The minimum direct gap of ZnSnO3 (R32) depends on the biaxial strain in the (0001) plane. Which biaxial strain in the (0001) plane gives 1.01 eV, within 0.01 eV? PBE calculations in ABINIT 10.8.3 are used to find out. Runs are available only at -2.4, -1.2, 0, +1.2 and +2.4 %.

At -1.2 %, the first run gives 1.14 eV. This is above the target. To find the direction, a second run is made at -2.4 %. It gives 1.15 eV. That step went the wrong way. The next run is at 0 % instead. It gives 1.11 eV. The value moved the right way, not far enough. Going on to +2.4 % gives 1.01 eV. That is close enough to 1.01 eV. Search done after four runs.

The runs above are collected in the following table, oldest first.

| strain (%) | minimum direct gap (eV) |
|---|---|
| -1.2 | 1.14 |
| -2.4 | 1.15 |
| 0 | 1.11 |
| 2.4 | 1.01 |